Calculations with rev-vdW-DF2, run in VASP, are used to locate the pressure at which the volume per atom of NbFeSe4 (P2/m) comes to 19.786 Å³, with a tolerance of 0.060 Å³. Calculations are available at 0, 1, 2 and 3 GPa and at no other settings.

We begin at 3 GPa, where the calculation yields 19.035 Å³. It is known that pressure lowers the volume per atom. Given a value that is too low, the search turns to 2 GPa, where the result is 19.389 Å³. According to a straight line through the two most recent results, the target lies at about 0.9 GPa. Since the nearest setting available is 1 GPa, the next run is made there and gives 19.799 Å³. With this result inside the tolerance, the search stops here, having taken three runs.